### Search over strain along [001] under uniaxial stress for a prescribed minimum direct gap of Tl3AsSe2S (Cm)

Target: minimum direct gap of Tl3AsSe2S (Cm) equal to 0.897 eV, tolerance 0.007 eV. Variable: strain along [001] under uniaxial stress. Method: PBEsol. Program: VASP 6.6.1. The crystal structures were relaxed beforehand with PBE. Runs are available only at the following settings: -1.6, -0.8, 0, +0.8 and +1.6 %.

First run: setting 0 %, result 0.868 eV. This is below the target. One run does not show in which direction to move, so a second run is made at +0.8 %. It gives 0.898 eV. The tolerance is met. No further runs are made.